Calculations with PBE in VASP 6.6.1 are used to determine the strain along [001] under uniaxial stress at which NaBr (rock salt) has a static permittivity of 7.91, within 0.05. Runs can be carried out at 0, +1, +2 and +3 %, and at no other settings.

The search begins at 0 %, where the result is 6.97. Because the opening run at the extreme end of the range already produced a value below the target, the search could move in one direction only. At +1 % the result was 7.09.

Although the last step went the right way, it fell short, so the next run is made further on at +2 %. It yields 7.40. A linear estimate based on the last two results gives about +3.6 %. At +3 %, the nearest available setting, the value is 7.94. That value is acceptable, and the search is complete.

In order of execution, the runs are summarized in the table below.

| strain (%) | static relative permittivity |
|---|---|
| 0 | 6.97 |
| 1 | 7.09 |
| 2 | 7.40 |
| 3 | 7.94 |